**Looking through elemental crystals for the target shear modulus**

Goal: find which of 12 elemental crystals has a shear modulus of 12.65 GPa, within 2.00 GPa. We calculate the shear modulus one candidate at a time with PET-OMAD-S in UPET 0.3.1.

The volumes per atom of the candidates come from earlier calculations and are listed below.

```
candidate,structure,volume per atom (Å³)
Pd,P6_3/mmc,14.569
Te,Pm-3m,31.120
Hf,hcp,21.715
Ba,hcp,58.326
Li,R-3m,20.174
Si,Cmcm,21.556
K,fcc,71.045
In,Cmce,28.119
As,R-3m,20.716
Y,fcc,30.785
Bi,bcc,29.883
Be,hcp,7.821
```

The choice follows a trend from earlier results: in elemental crystals, the volume per atom and shear modulus mostly move in opposite directions, so a larger volume per atom points to a lower shear modulus.

1. We begin the search at Bi, which yields 8.19 GPa.
2. The result lies below the target. Next is Hf, whose volume per atom is smaller (21.715 Å³), and it yields 45.24 GPa.
3. A straight line through the last two results puts the target at a volume per atom of about 28.900 Å³. Of the candidates left, In comes nearest (28.119 Å³) and gives 13.36 GPa.

This is the crystal we want, and the search ends.